The search covers 15 films with (110) faces, looking for an ionisation energy of 4.971 eV with a tolerance of 0.200 eV. Each candidate is calculated separately with PBE0@PBE in GPAW 26.7.0. The calculations rest on structures relaxed earlier with PBE.

The table below lists the band gap of every candidate, taken from earlier calculations.

```
candidate,crystal structure,film,band gap (eV)
HfSnS4(110),I4_1/a,6.6 Å,1.5
GaInN2(110),I-42d,3.4 Å,3.1
Mg2SO(110),P4/mmm,9.7 Å,5.2
GaSb(110),–,"11 Å, Sb at the surface",1.6
Al5Sb2As3(110),–,"10 Å, Sb at the surface",1.5
ZnTe(110),zinc blende,6.6 Å,3.2
KI(110),CsCl type,12.3 Å,4.7
LiZnP(110),half-Heusler,14.2 Å,2.5
CsKSnCl6(110),F-43m,14.9 Å,4.8
In3SbAs2(110),–,"13 Å, Sb at the surface",1.3
Ca3BN3(110),P4/mmm,12.6 Å,2.4
HfGeTe4(110),Cmc2_1,11.5 Å,1.6
GaN(110),zinc blende,9.6 Å,3.3
HfSiO4(110),I4_1/amd,11.7 Å,7.0
Cd2As2O7(110),C2/m,5.6 Å,4.5
```

Earlier results show a trend among films with (110) faces: the band gap and the ionisation energy mostly rise together, so a larger band gap points to a higher ionisation energy. The candidates are chosen accordingly. For ZnTe(110), the first candidate, the result is 6.173 eV. A value that is too high calls for a smaller band gap, so GaSb(110), whose band gap is 1.6 eV, is calculated next, giving 5.145 eV. This is the crystal that matches 4.971 eV, found after two runs.